This search goes through 13 crystals that contain tin to find one with an effective electron mass of 0.086 mₑ, within 0.020 mₑ. Candidates are calculated one by one with PBEsol, using GPAW.

Earlier calculations give the minimum direct gap of each candidate, as listed below.

```
candidate           minimum direct gap (eV)
Cs2HgSnTe4 (I-42m)                      1.1
SiGeSnN4 (Cm)                           1.1
RbLaSn2O6 (P4/mmm)                      1.8
Cs2SnPbI6 (P4/mmm)                      0.5
CsRbSnCl6 (F-43m)                       2.5
Cs2SnBr6 (Fm-3m)                        1.3
Sr2HfSnO6 (C2/m)                        4.2
Zn2Sn2SeS3 (P3m1)                       1.2
ZrTi2SnO8 (P-4m2)                       2.6
Sn2CN4 (Aea2)                           1.8
ZrHfSn2O8 (P-4m2)                       3.1
ZrHfSn2O6 (R3m)                         2.7
GeSnSeS3 (P1)                           1.7
```

For crystals that contain tin, earlier results give a useful rule: when the minimum direct gap is larger, the effective electron mass is mostly larger too. The choice below follows this rule.

The first calculation is for ZrHfSn2O6 and gives 0.398 mₑ. Too high. Following the rule of thumb, we pick Cs2SnBr6, with a smaller minimum direct gap of 1.3 eV. The result is 0.344 mₑ. To lower the result, we choose a smaller minimum direct gap. The candidate Cs2SnPbI6 (0.5 eV) gives 0.096 mₑ. This crystal meets the target of 0.086 mₑ within the tolerance. The search ends here, after three runs.